Which of these 10 crystals of space group R3m has a minimum direct gap of 1.272 eV, to within 0.090 eV? We find out by calculating candidates one after another with HSE03 in VASP. Structural relaxation was done separately and earlier, with PBE. Here is the known mean atomic mass for every candidate.

| candidate | mean atomic mass (u) |
|---|---|
| Al5As3P2 | 42.16 |
| BeSiAs2 | 46.74 |
| ZnHgTeSe | 118.14 |
| BaCeO2F2 | 57.91 |
| Si3Ge | 39.22 |
| Hf4SeS7 | 84.78 |
| ZnCdTe2 | 108.25 |
| MgHgTeSe | 107.87 |
| Mg2Zn3Te4Se | 83.41 |
| Al3In2Sb5 | 91.94 |

Within crystals of space group R3m, the minimum direct gap is mostly smaller when the mean atomic mass is higher, based on earlier results. We lean on that here.

1. The first candidate is MgHgTeSe, and its minimum direct gap comes out at 0.511 eV.
2. We fell short, so the next pick has a lower mean atomic mass. That is Mg2Zn3Te4Se, with 83.41 u, giving 1.312 eV.

The search is done, since this crystal is the match. Total: two runs.